At which biaxial strain in the (001) plane does the electronic permittivity of GeC (zinc blende) reach 7.900, within 0.020? I answer this with LDA calculations in Quantum ESPRESSO 7.5. Before these calculations, I relaxed the crystal structures with a different method, PBEsol. For this exercise, runs are possible at 0, +1, +2 and +3 % only.

At +1 %, the first result is 7.997.

I am above the target and do not yet know in which direction to go. At 0 % I get 7.900. That is close enough to 7.900, and the search ends.